The task is to find the pressure that brings the mean nearest-neighbour distance of Nb (bcc) to 2.7847 Å, within 0.0030 Å. Calculations with PBEsol in VASP answer it. At present the workflow accepts just the settings 0, 5, 10 and 15 GPa.

The first run, at 0 GPa, gives 2.8323 Å. The result so far is too high. Since pressure usually brings the atoms closer together, the search moves to 10 GPa, which gives 2.7863 Å. That meets the tolerance, and the search for 2.7847 Å ends here.